**Searching crystals of three elements for a target maximum zone-centre phonon frequency without LO shift**

We now ask which of 12 crystals of three elements has a maximum zone-centre phonon frequency without LO shift of 251 cm⁻¹, within 20 cm⁻¹, calculating the maximum zone-centre phonon frequency without LO shift for one candidate at a time with HSE06 in the unnamed code.

From earlier calculations we already know the bulk modulus of each candidate, as listed in the following table.

```
candidate,structure,bulk modulus (GPa)
AlWN2,P3m1,268
NbNi2Rh,P4/mmm,247
LaWO4,Cmmm,176
Nb2CuSi2,Immm,198
HfTi2N,Cmmm,166
TiAl10W,P312,116
ZrCdN2,P3m1,178
TaAl10W,P312,128
Zr2VC3,P-3m1,264
Al4Ni3Ag,P4/mmm,151
BaAsF,Cmcm,46
NbMoSi4,C2/m,206
```

Our choice is guided by earlier results for crystals of three elements, in which a higher bulk modulus mostly went along with a higher maximum zone-centre phonon frequency without LO shift.

We start with HfTi2N, whose maximum zone-centre phonon frequency without LO shift comes out as 655 cm⁻¹. Since the result is too high, BaAsF comes next. Its bulk modulus of 46 GPa is lower. The calculation gives 248 cm⁻¹. With this result inside the tolerance, we have found the crystal we were looking for.